# Tuning the volume per atom of Cu (fcc) through the biaxial strain in the (001) plane

For Cu (fcc), we search for the biaxial strain in the (001) plane that gives a volume per atom of 11.91 Å³, within 0.01 Å³, using EAM as implemented in LAMMPS 22 Jul 2025. We compute this quantity only at -1, 0, +1 and +2 %.

We start at +1 % and obtain 11.87 Å³. The value so far is too low. Since stretching a crystal usually gives it more volume, the next run uses +2 %, which gives 11.91 Å³. The result meets the tolerance, and no further runs are needed.